**Selecting one of the sheets that contain sulfur by its effective hole mass**

Which of 11 sheets that contain sulfur reaches an effective hole mass of 0.203 mₑ, within 0.020 mₑ? To answer this, I computed the effective hole mass of one candidate at a time with PBE+D3(BJ) in GPAW. Earlier calculations provide the band gap for each of the candidates. These values are collected in the table below.

| candidate | form | band gap (eV) |
|---|---|---|
| MoS2 | single layer | 1.77 |
| ZrHfTiS6 | 2 layers | 0.60 |
| Sn5Se7S3 | single layer | 0.85 |
| PtSnSeS3 | single layer | 1.20 |
| Bi2Sb2Te4SeS | 2 layers | 0.40 |
| Sn5SeS9 | single layer | 1.16 |
| HfTiS4 | single layer | 0.38 |
| Ga4SeS3 | 3 layers | 1.53 |
| ZrHf3Se7S | 2 layers | 0.40 |
| Bi2SeS2 | single layer | 1.00 |
| Mo4Se5S3 | single layer | 1.60 |

I chose candidates using a trend seen in earlier results for sheets that contain sulfur: those with a larger band gap mostly also have a larger effective hole mass. The search opened with Sn5SeS9, which yielded 0.442 mₑ. With the result too high, I selected Bi2SeS2, which has a smaller band gap of 1.00 eV. It yielded 0.681 mₑ. The result for Bi2SeS2 moved away from the target, contrary to the rule of thumb, so the band gap is evidently not all that matters. I continued the search nonetheless. With the result too high, I selected ZrHfTiS6, which has a smaller band gap of 0.60 eV. It yielded 0.226 mₑ. Since the result is above the target, the next candidate was Bi2Sb2Te4SeS, with a smaller band gap of 0.40 eV. This gave 0.414 mₑ. For Bi2Sb2Te4SeS the value moved away from the target rather than toward it. The band gap therefore does not account for everything, but I kept using it as a guide. Since the result is above the target, the next candidate was HfTiS4, with a smaller band gap of 0.38 eV. This gave 0.193 mₑ. This crystal is therefore the one I was looking for.